We search 10 crystals that contain iron for a volume per atom of 10.89 Å³ within 0.30 Å³, running PBE in VASP on one candidate after another. We have the mean atomic mass for all candidates in advance, as listed here.

\begin{tabular}{lr}
\hline
candidate & mean atomic mass (u) \\
\hline
MnFe2Ni (P3m1) & 56.33 \\
Fe8Ni4P5 (I4/m) & 49.20 \\
Er3Fe7C2 (P6\_3/mmc) & 76.39 \\
HoMn2Cd6Fe4 (Immm) & 90.20 \\
Zr5FeSb3 (P6\_3/mcm) & 97.47 \\
Zr2Fe8Co13B6 (Fm-3m) & 50.35 \\
ZrNbFe4 (P-3m1) & 67.92 \\
Fe5Co4Ni3Pt2 (P4mm) & 77.23 \\
Y6Fe4Pd13 (Im-3m) & 93.06 \\
FeCo2SnC (P4/mmm) & 60.89 \\
\hline
\end{tabular}

For crystals that contain iron, earlier results link a higher mean atomic mass to a larger volume per atom in most cases, and the search follows this trend.

The search begins with Y6Fe4Pd13. Its volume per atom comes out at 18.66 Å³.

To bring the value down, we pick a crystal with a lower mean atomic mass, MnFe2Ni at 56.33 u. It gives 10.73 Å³.

This crystal satisfies the target of 10.89 Å³ within the tolerance, and the search closes after two runs.